## Finding the pressure that gives MgZn3O4 (Pm) a set band gap

This section looks at the band gap of MgZn3O4 (Pm). We look for the pressure where it equals 1.294 eV, within 0.006 eV. All runs use PBEsol in FLEUR MaX-R8.1. The structures used here come from an earlier relaxation with PBE. The runs are limited to 0, 2, 4, 6 and 8 GPa.

We start at 2 GPa. The result is 1.205 eV.

The value is too low. With only one run, we do not know which direction helps. We try 4 GPa next and get 1.235 eV.

Fitting a straight line to the last two runs, we expect the target at about 7.9 GPa. We run at 8 GPa, as close as we can get. The result is 1.290 eV.

This is within the tolerance, and the search is finished.